# Finding the biaxial strain in the (0001) plane that gives WMoSe2S2 (P3m1) the wanted volume per atom

The aim here is to find the biaxial strain in the (0001) plane at which WMoSe2S2 (P3m1) has a volume per atom of 18.6 Å³, within 0.1 Å³. The calculations use GFN1-xTB in tblite. The available runs cover 0, +1.5, +3 and +4.5 %, and nothing in between or beyond.

We start at 0 %, which gives 18.1 Å³.

So far the result is too low. We know that stretching a crystal usually gives it more volume, so the search moves to +1.5 %. That run gives 18.6 Å³. This is close enough to the target of 18.6 Å³, and the search ends after two runs.